Finding a crystal with a target shear modulus among crystals of space group Fm-3m

I ask which of 13 crystals of space group Fm-3m has a shear modulus of 19 GPa, within 2 GPa, and calculate the shear modulus one candidate at a time with PET-OMAD-S in UPET.

Earlier calculations give the volume per atom for each candidate, as summarised below.

\begin{tabular}{lr}
\hline
candidate & volume per atom (Å³) \\
\hline
Ta3Mo & 16.94 \\
Nb3Mo & 16.87 \\
Mg2FeH6 & 7.07 \\
V3Mo & 13.47 \\
Li3Bi & 18.38 \\
LiScAl6 & 16.57 \\
Pd6SnPb & 16.07 \\
TaNbIr6 & 14.64 \\
LiMg3 & 21.25 \\
Cu6AuPt & 12.52 \\
K2SeBr6 & 30.78 \\
Li3Au & 14.99 \\
ScBiH6 & 16.72 \\
\hline
\end{tabular}

Among crystals of space group Fm-3m, a larger volume per atom has mostly gone with a lower shear modulus in earlier results, and I rely on this to choose among the candidates.

LiMg3 is calculated first and gives 15 GPa. Too low. A crystal with a smaller volume per atom comes next, namely Ta3Mo at 16.94 Å³, which gives 35 GPa. Drawing a straight line through the two most recent results, I place the target at a volume per atom of about 20.39 Å³. Among those left, Li3Bi (18.38 Å³) lies nearest and gives 19 GPa. This crystal is the one sought, as its value is close enough to 19 GPa to meet the tolerance.